**Finding the pressure that gives MnGaCo2 (Heusler) its target volume per atom**

At which pressure does the volume per atom of MnGaCo2 (Heusler) hit 11.52 Å³, within 0.03 Å³? We find out by running PBE calculations in GPAW. The settings available for runs are 0, 4, 8 and 12 GPa, and only those.

At 0 GPa, the first result is 11.77 Å³.

So far the result is too high. We know that pressure lowers the volume per atom, so that points to 4 GPa as the next setting. It gives 11.54 Å³. That result is within the tolerance, which wraps up the search after two runs.